For ZnO (zinc blende), the share of Zn replaced by Mg is sought at which the volume per atom comes to 12.397 Å³, with a tolerance of 0.009 Å³. Each run is a PBE calculation in VASP. Calculations are available only at 0, 25, 50, 75 and 100 %.

At 75 %, the starting point, the value is 12.236 Å³. A value below the target after one run leaves the direction open, so the next run is placed at 100 %. The result is 12.225 Å³. Reversing the direction of the last step, the next run at 50 % gives 12.268 Å³. The result approached the target but did not reach it. A further step to 25 % gives 12.329 Å³. The last step went in the right direction but not far enough, so the next run is made further on, at 0 %. It gives 12.398 Å³. With this result inside the tolerance, the search is complete. By interpolation between the runs, the setting for exactly 12.397 Å³ is about 0.4 %.